This search looks for the biaxial strain in its plane that gives VBrO (single layer) a mean nearest-neighbour distance of 2.168 Å, to within 0.001 Å. Each run is an r2SCAN calculation in VASP. The possible settings are -0.75, 0, +0.75 and +1.5 %. Values between them were not calculated.

A first calculation at 0 % yields 2.155 Å. The last result was too low. In general, stretching a crystal usually moves its atoms apart. This led to +1.5 % as the next setting, with a result of 2.168 Å. The result lies within the tolerance. No further runs were needed.